Using PBE in Quantum ESPRESSO, the formation energy was calculated for one candidate at a time, to find which of 12 crystals that contain tantalum reaches −3.258 eV/atom, within 0.100 eV/atom. Previous calculations already provide the mean nearest-neighbour distance for all candidates. They are collected in the table.

```
candidate           mean nearest-neighbour distance (Å)
LaTaO4 (P2/c)                                    2.0104
ZrTaC2 (P2/m)                                    2.2685
TaNbCN (P3m1)                                    2.2449
LaYTa2O8 (P1)                                    2.0480
TiTaAl4 (Imma)                                   2.7269
Ta3Si4Ge2 (C2)                                   2.5986
Ba2TaFeO6 (P4/mmm)                               2.1615
TaSi3Ge4 (P-43m)                                 2.4626
TaNb2C3 (Immm)                                   2.2326
NaLiTaNbSe6 (R3)                                 2.5210
Ta5NbC6 (Pmmm)                                   2.2323
TaNbAl4 (Imma)                                   2.7088
```

Within crystals that contain tantalum, the mean nearest-neighbour distance and the formation energy have mostly risen together in earlier results: a larger mean nearest-neighbour distance, a higher formation energy. That helps decide where to look.

The first candidate is LaYTa2O8, whose formation energy comes out at −3.119 eV/atom.

Since the value is too high, the next candidate should have a smaller mean nearest-neighbour distance. That is LaTaO4, at 2.0104 Å, and it yields −3.237 eV/atom.

This crystal is the one we were looking for, so the search stops here.